**The share of B replaced by Ga required for a chosen maximum atomic spin moment in Fe2B (I4/mcm)**

The problem is to find the share of B replaced by Ga at which the maximum atomic spin moment of Fe2B (I4/mcm) reaches 2.157 μB, within 0.010 μB. Calculations with BEEF-vdW in VASP are used to answer it. Only the settings 0, 6.25, 12.5 and 25 % may be used for runs. Intermediate values are not accessible.

Starting at 25 %, we obtain 2.223 μB. The first run was made at the extreme setting, and the value obtained is too high. Only settings on one side remain, so 12.5 % is taken next. It gives 2.150 μB. This lies within the tolerance of the target, and the search ends here after two runs. For reference, interpolation between the runs gives about 13.70 % as the setting for exactly 2.157 μB.